The question is which biaxial strain in the (0001) plane brings the mean nearest-neighbour distance of TiSiC2 (R3m) to 1.9392 Å, within 0.0010 Å. Calculations with optB88-vdW in SIESTA answer it. The available settings are -2, -1, 0, +1 and +2 %. No others can be run.

The first run, at 0 %, gives 1.9553 Å. So far the result is too high. Since stretching a crystal usually moves its atoms apart, the next setting is -2 %. It gave 1.9386 Å. This is within the tolerance. The search ends.